The question is: what pressure brings the mean nearest-neighbour distance of KCdF3 (cubic perovskite) to 2.318 Å, to within 0.005 Å? The calculations use r2SCAN in the unnamed plane-wave code. For this question, the set of allowed settings is fixed: 0, 3, 6 and 12 GPa.

The first setting tried is 0 GPa, which gives 2.374 Å.

The next run uses 3 GPa and gives 2.342 Å. This choice follows from two facts: the value so far is too high, and pressure usually brings the atoms closer together.

The linear estimate from the last two runs is about 5.2 GPa. At 6 GPa, the nearest available setting, the result is 2.315 Å.

This result is within the tolerance, and the search ends after three runs.

The following table summarizes every run above, listed in the sequence in which it was done.

```
pressure (GPa)	mean nearest-neighbour distance (Å)
0	2.374
3	2.342
6	2.315
```